# Which of the crystals of space group P3m1 that contain nitrogen had the wanted minimum direct gap

The goal was to find, among 10 crystals of space group P3m1 that contain nitrogen, a crystal with a minimum direct gap of 1.7 eV, give or take 0.1 eV. Candidates were calculated one by one with PBEsol in CP2K.

For each candidate, the mean atomic mass was known beforehand:

| candidate | mean atomic mass (u) |
|---|---|
| YAl4BN6 | 24 |
| AlBPN | 21 |
| YGa4BN6 | 39 |
| Ga2InN3 | 49 |
| AlGa2N3 | 35 |
| YInN2 | 58 |
| LaAlInN3 | 54 |
| ScInN2 | 47 |
| YAlAsN | 51 |
| YScGaN3 | 41 |

This rule held for crystals of space group P3m1 that contain nitrogen in earlier results: those with a higher mean atomic mass mostly had a smaller minimum direct gap. It shaped the order of the search.

The calculation for ScInN2, the first candidate, gave 1.4 eV. That was too low, so the next candidate had a lower mean atomic mass: YScGaN3, with 41 u. It gave 1.7 eV. This crystal met the target, and the search ended there.